Screening crystals that contain boron by band gap

The task is to find, among 14 crystals that contain boron, a crystal whose band gap is 1.39 eV within 0.08 eV. Each candidate is calculated in turn with PBE, using Quantum ESPRESSO. The crystal structures had been relaxed with r2SCAN before these calculations. The following table gives the known mean atomic mass for every candidate.

```
candidate,structure,mean atomic mass (u)
Al5BN6,R3,19
MgGe2B2,Pnnm,38
InB2PN2,P3m1,33
Sc5BN6,R32,27
Al3BSb2As2,Amm2,61
B4PN3,Cm,15
Y2Al3BN6,Cm,29
In5BN6,R3,56
YRh3B,Pm-3m,82
Al2InBSb2As2,Amm2,72
Al2In4B2Sb3As5,Amm2,80
InB5N6,Cm,21
MgB2C2,Pnnm,14
GaB2PN2,P3m1,25
```

Among crystals that contain boron, a higher mean atomic mass mostly goes with a smaller band gap, as earlier results show. The search uses this to pick candidates.

For the first candidate, MgGe2B2, the result is 0.00 eV. The value falls short of the target. A crystal with a lower mean atomic mass is next, MgB2C2 with 14 u, and it gives 1.34 eV. After two runs, MgB2C2 gives 1.34 eV and meets the target.